I searched for the biaxial strain in the (001) plane at which the calculated mean nearest-neighbour distance of Gd2O3 (C2/m) equals 2.243 Å within 0.001 Å. All runs used PBEsol in VASP. I could run the calculations only at the following settings: -3.6, -2.4, -1.2 and 0 %.

At 0 %, the first calculation yielded 2.260 Å.

The last result was too high, and because stretching a crystal usually moves its atoms apart, the following run used -1.2 %. It returned 2.251 Å.

According to a linear estimate, the target lies at about -2.3 %. The run at -2.4 %, as close to this as the settings allow, gave 2.243 Å.

Since this value lies within the tolerance, no further runs were needed, and the search took three runs in total.